For KI (rock salt), the question is which pressure yields a change in volume per atom of −11.249 %, within 0.700 %. The answer is sought through r2SCAN calculations performed with VASP 6.6.1. Results can be obtained at 2, 4, 6 and 8 GPa. Intermediate or additional settings are not available.

Starting at 4 GPa, the value obtained is −17.906 %. Since the value is too low and the direction is not yet known, 2 GPa is tried next. The result is −11.268 %. This meets the target within the tolerance. The search concludes after two runs.